Here we search 10 films with (001) faces that contain aluminium for one with a surface energy of 0.900 J/m², with a tolerance of 0.050 J/m². Each step is a PET-OMat-S calculation in UPET for a single candidate. From earlier calculations, we already know the mean nearest-neighbour distance of each candidate. They are listed here.

| candidate | crystal structure | film | mean nearest-neighbour distance (Å) |
|---|---|---|---|
| Ti2AlCu(001) | P2_1/m | 15.0 Å | 2.6291 |
| Al(001) | fcc | 10.0 Å | 2.8533 |
| Al2CoNi(001) | P2_1 | 9.1 Å | 2.3827 |
| Al2O3(001) | C2/m | 22.0 Å | 1.7888 |
| AlN(001) | rock salt | 12.2 Å | 2.0241 |
| AlAg(001) | I4_1/amd | 8.4 Å | 2.8559 |
| TiAl2(001) | I4_1/amd | 6.0 Å | 2.7364 |
| LiAlO2(001) | P4_12_12 | 6.3 Å | 1.7462 |
| TaAl12(001) | Im-3 | 3.8 Å | 2.7228 |
| Al2Cu2Pt(001) | C2/m | 8.9 Å | 2.4939 |

Earlier results for films with (001) faces that contain aluminium show that those with a larger mean nearest-neighbour distance mostly have a lower surface energy. We can use this to guide our choice.

We start with Al2Cu2Pt(001). The calculation gives 1.512 J/m². The result is above the target. Following the rule of thumb, we move to a larger mean nearest-neighbour distance and choose AlAg(001) (2.8559 Å), which gives 0.915 J/m². We are now close enough to the target of 0.900 J/m², and this crystal is the one we wanted.